Crystals that contain magnesium screened for a target refractive index

Target: refractive index of 1.91, within 0.04, among 12 crystals that contain magnesium. Method r2SCAN, program unnamed, one candidate per run.

Values of band gap for the candidates are known from earlier calculations and are given in the following table.

```
candidate,band gap (eV)
MgSc2HfO6 (R3),5.1
Mg4BeSe5 (I-4),3.5
MgCu2SiSe2S2 (Fmm2),1.7
MgCdSi2P4 (I-4),1.7
MgCdS2 (Cm),2.6
MgCdSeS (Pmm2),2.2
MgO (wurtzite),4.2
Mg2Zn2CdO5 (Imm2),1.3
MgP2O6 (C2/m),5.9
MgZnF4 (I4_1md),5.5
Mg2GaAgS4 (I-42m),2.6
CaMg5Se6 (Cm),3.3
```

The selection was guided by earlier results for crystals that contain magnesium, according to which those with a larger band gap mostly have a lower refractive index. First run, Mg2GaAgS4: refractive index 2.18. To bring the value down, MgO is calculated (band gap 4.2 eV, larger): 1.68. Linear estimate: band gap about 3.5 eV. The closest remaining candidate is Mg4BeSe5, at 3.5 eV. Result: 2.13. End of search, target 1.91. The band gap of the wanted crystal is placed between 3.5 eV and 4.2 eV by the results so far and by the guiding rule. None of the remaining candidates has a band gap in this interval. Of the crystals computed, Mg4BeSe5 came closest, with 2.13.